This part of the data set looks for a crystal among 8 crystals that contain mercury whose Debye temperature is 157.65 K, to within 1.00 K. Candidates are calculated one after the other with WC in SIESTA. For every candidate, the mean atomic mass is known in advance and is listed in the following table.

\begin{tabular}{lrr}
\hline
candidate & structure & mean atomic mass (u) \\
\hline
In2HgTe4 & I-42m & 134.38 \\
Hg3PbTe4 & P-43m & 164.92 \\
HgCdSe2 & P-4m2 & 117.74 \\
Hg2TeSe & R3m & 151.94 \\
GaInHgTe4 & I-4 & 127.93 \\
MgHgS2 & P-4m2 & 72.25 \\
Cd3HgSe4 & P-43m & 106.71 \\
Hg3TeS2 & I-4m2 & 132.25 \\
\hline
\end{tabular}

The choice of candidates followed a trend seen in earlier results for crystals that contain mercury, where a higher mean atomic mass mostly comes with a lower Debye temperature.

1. The first candidate is MgHgS2, which gives 203.75 K.
2. Being above the target, this calls for a higher mean atomic mass. The next candidate is therefore HgCdSe2, whose mean atomic mass of 117.74 u leads to 145.10 K.
3. According to a linear estimate based on the last two results, a mean atomic mass of about 108.01 u should meet the target. Of the remaining candidates, Cd3HgSe4 lies closest at 106.71 u, and the calculation returns 157.07 K.

That result matches the target of 157.65 K, so this crystal is the one that was sought.